Among 9 crystals that contain molybdenum, one is sought whose minimum direct gap equals 1.2 eV to within 0.1 eV. Calculations with optB88-vdW in SIESTA are made for a single candidate at a time. Note on method: the structures were relaxed with rev-vdW-DF2 ahead of, and independently of, the calculations reported here.

The candidates, with their previously known mean atomic masses, are these:

```
candidate   structure  mean atomic mass (u)
WMo3Te2Se6       P3m1                100.06
W3MoSe3S5        P3m1                 87.06
W3MoSe8          Pmm2                106.60
WMoTe3Se         P3m1                123.59
Mo2Te3Se         P3m1                108.95
Mo2SeS3        P2_1/m                 61.18
WMo3Te8          Pmm2                124.37
Mo4Te7Se         P3m1                113.00
W2Mo2Te5S3         Pm                107.81
```

Among crystals that contain molybdenum, a higher mean atomic mass has mostly gone with a smaller minimum direct gap in earlier results. This trend is used to choose which candidate to try.

The search starts with W2Mo2Te5S3, which gives 0.3 eV. This is too low, so a crystal with a lower mean atomic mass comes next: Mo2SeS3, whose mean atomic mass is 61.18 u. It gives 1.4 eV. The result lies above the target. The next choice, W3MoSe3S5, has a higher mean atomic mass of 87.06 u and gives 1.3 eV. The result is within tolerance of the target, which identifies this as the crystal sought.